## Finding the strain along [0001] under uniaxial stress for a target uniaxial stress in Ti2Si3C5 (P3m1)

At which strain along [0001] under uniaxial stress does the uniaxial stress of Ti2Si3C5 (P3m1) come to 3.275 GPa, within 0.300 GPa? This is answered with calculations in the unnamed plane-wave code, using PBEsol. Calculations are available only at -1, -0.5, +0.5 and +1 %.

We begin with a run at +0.5 %. This gives 1.529 GPa. The current value is too low. From physics, more stretching needs more tensile stress. The search therefore moves to +1 %. This run gives 3.079 GPa. The search is complete. At +1 % the result is 3.079 GPa, close enough to 3.275 GPa.